**Adjusting the biaxial strain in the (0001) plane to obtain a chosen volume per atom for GeSiC2 (R3m)**

To find out at which biaxial strain in the (0001) plane the volume per atom of GeSiC2 (R3m) equals 11.91 Å³ to within 0.03 Å³, a series of PBEsol calculations was run in Quantum ESPRESSO. Only the settings 0, +0.8, +1.6 and +2.4 % were available for the runs.

The first run, at 0 %, gives 11.55 Å³. It is known that stretching a crystal usually gives it more volume. As the current value was too low, this pointed towards +1.6 %, and that run returned 11.89 Å³. That is within the tolerance, so this run concluded the search.